**BaO2 (I4/mmm): locating the strain along [110] under uniaxial stress that yields a chosen transverse strain**

This entry records a search for the strain along [110] under uniaxial stress at which BaO2 (I4/mmm) has a transverse strain of 0.19 %, to within 0.04 %. All runs use CHGNet 0.3.0 in the chgnet package. Only the settings -1.5, -0.75, +0.75 and +1.5 % were available for the calculations.

The initial run at +1.5 % returned −0.30 %. Given that a crystal that is stretched in one direction usually shrinks across it, a value that is too low indicates on which side the next setting should lie. Accordingly, +0.75 % was chosen and gave −0.15 %.

A straight line through the last two runs reaches the target at about −0.95 %. The nearest available setting, −0.75 %, gave 0.20 %. This result falls within the accepted tolerance around the target of 0.19 %. No further setting was tested.